**A crystal with a set density among crystals of space group P4/mmm**

10 crystals of space group P4/mmm are candidates. Target density: 1.64 g/cm³, within 0.20 g/cm³. Each is calculated in turn with PBE in the unnamed plane-wave code.

Known mean atomic mass of the candidates:

| candidate | mean atomic mass (u) |
|---|---|
| ScInTeSe | 91.59 |
| W2Se | 148.88 |
| Tl2F | 142.59 |
| LiS4 | 27.04 |
| Ca3F | 34.81 |
| Cs2CdSi | 101.58 |
| ScSb2P3 | 63.57 |
| LaTaO | 111.95 |
| BaCaGe2 | 80.67 |
| Ca3Zr2N | 52.78 |

The choice is guided by earlier results for crystals of space group P4/mmm: where the mean atomic mass is higher, the density is mostly higher.

Tl2F first: 5.39 g/cm³.

This is too high, so a crystal with a lower mean atomic mass is taken next: BaCaGe2, whose mean atomic mass is 80.67 u. It gives 4.69 g/cm³.

The result is too high, so Ca3F follows, its mean atomic mass lower at 34.81 u. Result 1.66 g/cm³.

This is the crystal sought, found after three runs.